The aim of this series is to determine at which pressure the lattice parameter c of Sr2HfSnO6 (P4/mmm) reaches 8.01 Å, within 0.01 Å. Calculations with MACE-MPA-0+D3(BJ) in MACE are used to answer this. The runs are restricted to 0, 2.5, 5, 7.5 and 10 GPa, and no other settings are available.

The initial run was made at 0 GPa and produced 8.16 Å. It is established that pressure usually shortens the lattice parameters. Given that the value so far is too high, the next setting to examine is 5 GPa, and its result is 8.08 Å. A linear estimate from the last two results places the target at about 9.4 GPa. The run was made at 10 GPa, the closest setting available, and yielded 8.01 Å. The tolerance is met, and the search is accordingly closed.